I want to find which of the 16 crystals that contain arsenic reaches an effective electron mass of 0.310 mₑ, within 0.010 mₑ. To answer this I calculate one candidate at a time with r2SCAN in GPAW 26.7.0. The crystal structures were relaxed beforehand with PBE.

For each candidate, the minimum direct gap is known from earlier calculations:

| candidate | structure | minimum direct gap (eV) |
|---|---|---|
| AlGa7As8 | Cm | 0.762 |
| Al4As3P | P3m1 | 2.198 |
| Al8AsP7 | Pmm2 | 1.857 |
| Al2Ga2Sb3As | Cm | 0.630 |
| AlGa2As2P | I-4m2 | 1.616 |
| AlGaInAs3 | P3m1 | 0.444 |
| Ga3In3AsP5 | P3m1 | 0.481 |
| LiScAs2O7 | C2 | 4.255 |
| Al7InAs3P5 | Cm | 1.966 |
| Al2GaBAs4 | Pm | 0.701 |
| AlGaSbAs | Cm | 0.758 |
| Al4AsP3 | P-43m | 1.640 |
| Al3Sb2As | P3m1 | 0.756 |
| Al8Sb3As5 | Cm | 1.127 |
| Al3Ga3As2P4 | Pmm2 | 1.838 |
| Al2AsP | R3m | 2.633 |

Among crystals that contain arsenic, a larger minimum direct gap has mostly gone with a larger effective electron mass in earlier results, so I chose the next candidate on that basis.

The first calculation, for AlGa7As8, gives an effective electron mass of 0.044 mₑ.

Since the result is below the target, I picked a crystal with a larger minimum direct gap: Al2AsP, at 2.633 eV. It gives 0.326 mₑ.

A linear estimate from the last two results points to a minimum direct gap near 2.527 eV. The closest remaining crystal is Al4As3P, at 2.198 eV, which gives 0.359 mₑ.

This is against the rule of thumb: Al4As3P lies further from the target than before. Other factors besides minimum direct gap play a part, so I keep searching. Since the result is above the target, I picked a crystal with a smaller minimum direct gap: Al8AsP7, at 1.857 eV. It gives 0.316 mₑ.

That is within tolerance of the target, so this is the crystal the search was for.